Which of 10 crystals that contain magnesium has an effective hole mass of 0.329 mₑ, within 0.030 mₑ? The effective hole mass is calculated for one candidate at a time with MS2 in VASP. The crystal structures had been relaxed with r2SCAN before these calculations.

Earlier calculations provide these values of the band gap:

| candidate | structure | band gap (eV) |
|---|---|---|
| Mg4Te3Se | P-4m2 | 2.767 |
| Mg2GeSnS6 | R3 | 1.547 |
| Mg2PbSe2S | Cmc2_1 | 2.341 |
| Mg5Cd2Se7 | Immm | 0.686 |
| Mg2SeS | P3m1 | 3.368 |
| Mg5Zn2Se7 | Immm | 0.405 |
| MgPbSeS | P-6m2 | 0.871 |
| MgAl2Ga2CdO8 | Imm2 | 3.054 |
| MgCd6Te6Se | Cm | 1.090 |
| Mg2HgSe2S | Cmc2_1 | 2.001 |

Earlier results for crystals that contain magnesium show that a larger band gap mostly goes with a larger effective hole mass. This guides the choice of candidates.

The first candidate is Mg4Te3Se. Its effective hole mass comes out at 0.534 mₑ.

This is too high. A crystal with a smaller band gap is next: Mg2PbSe2S, with 2.341 eV. It gives 1.209 mₑ.

The run for Mg2PbSe2S went the wrong way. The band gap evidently does not settle the outcome by itself. Since the value is too high, we choose MgPbSeS, with a smaller band gap of 0.871 eV, and obtain 0.345 mₑ.

This crystal is the one sought. The search ends.